Aim of this series: pick out, from 10 crystals that contain selenium, a crystal with a density of states near the Fermi level of 0.803 states/eV per atom within 0.030 states/eV per atom, calculating one candidate at a time with WC in GPAW. Before these runs, the structures had been relaxed using PBEsol. Candidates, with their mean atomic mass already known:

```json
[
  {"candidate": "CoPdSeO (R3m)", "mean atomic mass (u)": 65.1},
  {"candidate": "V2SeO2 (I4_1md)", "mean atomic mass (u)": 42.6},
  {"candidate": "VAgSeO (Pmm2)", "mean atomic mass (u)": 63.4},
  {"candidate": "GeTeSe4 (Cmmm)", "mean atomic mass (u)": 86.0},
  {"candidate": "InSbSe3 (R3m)", "mean atomic mass (u)": 94.7},
  {"candidate": "HfTiSe4 (Cmmm)", "mean atomic mass (u)": 90.4},
  {"candidate": "InSe (Pnma)", "mean atomic mass (u)": 96.9},
  {"candidate": "Fe3Se4 (C2/m)", "mean atomic mass (u)": 69.1},
  {"candidate": "Ag2HgSiTeSe3 (Cm)", "mean atomic mass (u)": 101.1},
  {"candidate": "MgSnSe2 (P-6m2)", "mean atomic mass (u)": 75.2}
]
```

The next candidate was chosen using earlier results for crystals that contain selenium, in which a higher mean atomic mass mostly came with a lower density of states near the Fermi level.

First candidate: InSe. Its density of states near the Fermi level came out as 0.263 states/eV per atom. Since the value was too low, the next candidate needed a lower mean atomic mass. VAgSeO, at 63.4 u, was run and gave 0.469 states/eV per atom. Too low, so a crystal with a lower mean atomic mass was taken next: V2SeO2 (mean atomic mass 42.6 u). It gave 0.804 states/eV per atom. That matched the target of 0.803 states/eV per atom within the tolerance, and the search among crystals stopped here.